# Identification of a crystal with a given surface energy among films with (100) faces that contain copper

Among 13 films with (100) faces that contain copper, one with a surface energy of 2.028 J/m², within 0.070 J/m², was sought. The surface energy was calculated for one candidate at a time with VASP 6.6.1 at the PBEsol level. From earlier calculations, the following values of mean nearest-neighbour distance are available for the candidates.

| candidate | crystal structure | film | mean nearest-neighbour distance (Å) |
|---|---|---|---|
| La2CuO4(100) | I4/mmm | 9.9 Å | 2.1351 |
| CoCuAg2(100) | Ama2 | 8.6 Å | 2.5053 |
| Al2Cu3(100) | C2/m | 3.5 Å | 2.4952 |
| CuAgRu(100) | I4mm | 5.2 Å | 2.4324 |
| AlCuAg(100) | C2/m | 13.1 Å | 2.6424 |
| CdCu2GeSe4(100) | I-42m | 14.3 Å | 2.3715 |
| CuAgS(100) | Cmcm | 7.8 Å | 2.2536 |
| CuSnO2(100) | P4/nmm | 3.8 Å | 2.0034 |
| NiCu5(100) | C2/m | 7.5 Å | 2.4369 |
| ZnCu2(100) | I4/mmm | 3.9 Å | 2.4793 |
| Ni2Cu5(100) | C2/m | 8.2 Å | 2.4390 |
| LaCu2Si2(100) | I4/mmm | 6.2 Å | 2.5083 |
| Hf2Cu(100) | I4/mmm | 7.8 Å | 2.7438 |

In earlier results for films with (100) faces that contain copper, candidates with a larger mean nearest-neighbour distance mostly showed a higher surface energy as well. The search is directed accordingly.

La2CuO4(100) was calculated first, yielding a surface energy of 1.069 J/m². Since the last result was too low, a candidate with a larger mean nearest-neighbour distance was taken. For Ni2Cu5(100) (2.4390 Å), 2.062 J/m² was obtained. This crystal meets the tolerance and is recorded as the result of the search, which required two runs.